Calculations with PET-OMat-S in UPET are used to determine the pressure at which GeO2 (rutile) has a lattice parameter a of 4.3636 Å, to within 0.0060 Å. Calculations are available only at the following settings: 0, 4, 8 and 16 GPa.

We begin at 8 GPa, where the calculation yields 4.4209 Å. The current value is too high, and the physics offers a clear guide here: pressure usually shortens the lattice parameters. Following this, the search turns to 16 GPa, where the value is 4.3650 Å. That result is close enough to the target, so no further runs are needed. In total the search took two runs.